## Pressure required for a target band gap in ScGe2SbTe5 (P3m1)

The question considered is which pressure brings the band gap of ScGe2SbTe5 (P3m1) to 0.222 eV, with a tolerance of 0.010 eV. It is answered by TASK calculations in GPAW 26.7.0. The crystal structures were relaxed beforehand with r2SCAN+rVV10. Calculations are available only at the following settings: 0, 1, 2 and 3 GPa.

At 0 GPa, the initial calculation yields 0.400 eV. The search began at the end of the range of settings. That result exceeded the target, which leaves settings in only one direction. Accordingly, 2 GPa followed, with a result of 0.227 eV. This is within the tolerance, and the search ends here.